# Finding the strain along [111] under uniaxial stress that gives SiO2 (Fd-3m) a chosen minimum direct gap

Calculations with LDA in GPAW 26.7.0 are used to find the strain along [111] under uniaxial stress at which the minimum direct gap of SiO2 (Fd-3m) comes to 5.01 eV, within 0.02 eV. The calculations start from structures that had been relaxed beforehand with r2SCAN. Runs are possible at 0, +1.5, +3 and +4.5 %, and not at any setting in between.

Starting at 0 %, the calculation gives 5.33 eV. The first run used a setting at one end of the available range, and its result was too high. Only settings on one side of it remain, so the next run uses +3 %, which gives 5.14 eV. Following a straight line through the last two runs, the target lies near +5.1 %. The next run uses +4.5 %, the nearest setting, and gives 5.00 eV. The target, 5.01 eV, is reached within the tolerance, so the search ends.